The aim is to find the biaxial strain in the (110) plane at which the volume per atom of CsCaCl3 (cubic perovskite) equals 31.5 Å³ to within 0.1 Å³. I use PBE calculations carried out with VASP. I could only run calculations at -3, -1.5, 0, +1.5 and +3 %, so the answer is restricted to these settings.

At 0 %, the first calculation yields 32.6 Å³. At this point my result was too high. It is known that stretching a crystal usually gives it more volume, so the next setting I chose was -3 %, and it yielded 31.5 Å³. This is close enough to 31.5 Å³ to meet the tolerance, and I stopped there.